Calculations with MACE-MPA-0 in MACE were used to find which of 12 crystals that contain tin has a volume per atom of 13.73 Å³, within 1.00 Å³. We calculated one candidate at a time.

The table below gives the known mean atomic mass for each candidate.

| candidate | structure | mean atomic mass (u) |
|---|---|---|
| Be2Sn | antifluorite | 46 |
| Cd3Ni2Ag2Sn3 | Pm | 103 |
| Cs2SnI4Br2 | Imm2 | 117 |
| Zr2HfSnO8 | I-42m | 51 |
| ZrSn3O8 | P3m1 | 48 |
| Ni2SnBi | P-6m2 | 111 |
| Cs2SnPbCl6 | P4/mmm | 80 |
| MgSnO3 | R3c | 38 |
| AuPdSn8 | C222 | 125 |
| CdCuSnO3 | Pmm2 | 57 |
| CoNiSn2 | Pnnm | 89 |
| NiSnBi2O6 | Cm | 69 |

Earlier results for crystals that contain tin show that those with a higher mean atomic mass mostly have a larger volume per atom. This trend guides the choice of candidates.

For the first candidate, AuPdSn8, the volume per atom came out as 25.39 Å³.

The last result exceeded the target. We therefore moved to a lower mean atomic mass and calculated CoNiSn2 (89 u), obtaining 17.36 Å³.

A linear estimate based on the last two results points to a mean atomic mass of about 73 u. The next candidate was therefore NiSnBi2O6, at 69 u, which gave 14.17 Å³.

It is therefore the crystal that was looked for. The search required three runs.